**A search over share of V replaced by Hf for a chosen volume per atom of TiV3Mo8 (P-4m2)**

To find the share of V replaced by Hf at which TiV3Mo8 (P-4m2) had a volume per atom of 17.8 Å³, within 0.1 Å³, a series of PET-OMat-S calculations was run in UPET. Runs could be performed only at 0, 33.3, 66.7 and 100 %.

The first run, at 66.7 %, gave 17.3 Å³.
Too low a value had been obtained, and with only one run the direction was unclear. At 0 %, the second run gave 16.4 Å³.
The result had moved away from the target, and the next run, at 100 % on the other side, gave 17.8 Å³.
The search was complete after three runs, with 17.8 Å³ at 100 % meeting the target of 17.8 Å³.